Which of 14 crystals of space group R3 has a band gap of 0.8 eV, within 0.1 eV? The band gap is calculated for one candidate at a time with r2SCAN in GPAW. Lattice and atomic positions were taken from an earlier relaxation carried out with PBEsol. The table gives the known mean atomic mass of all candidates.

```
candidate,mean atomic mass (u)
BaTiFe2O6,39.3
NaHgAs3O6,49.5
Ga5InN6,45.6
Nb2SnO6,44.5
Li2HfMoO6,38.4
AlGa2N3,34.7
KHgAs3O6,50.9
MgTiSb2S6,50.8
Na2NbBiO6,44.4
Al2GaInSe6,71.2
BaZrFe2O6,43.6
MnBe3Au3Hg,109.2
LiHgAs3O6,48.0
GaAu4Sn,162.7
```

For crystals of space group R3, earlier results suggest that the mean atomic mass and the band gap mostly move in opposite directions. Candidates with a higher mean atomic mass are therefore expected to have a smaller band gap.

1. The first run is for Ga5InN6 and gives 1.9 eV.
2. The value is too high, so the search turns to a higher mean atomic mass: Al2GaInSe6, at 71.2 u, gives 0.8 eV.

That is within the tolerance, so this is the crystal the search was meant to find.